The target is a density of states near the Fermi level of 0.476 states/eV per atom for TiTaW2Si4 (Pmm2), with a tolerance of 0.005 states/eV per atom. The setting varied is the share of Si replaced by Zn. Each run uses LDA in SIESTA. Structural relaxation was done separately, using PBE. Calculations could be carried out at 0, 6.25, 12.5 and 25 % and at no other settings.

We begin at 6.25 %. The result is 0.489 states/eV per atom. The value is too high. A single run cannot show the trend, so we also run at 12.5 %. That gives 0.523 states/eV per atom. The change made things worse. We therefore go to the other side, at 0 %. It gives 0.477 states/eV per atom. This value meets the target of 0.476 states/eV per atom within the tolerance. The search is complete.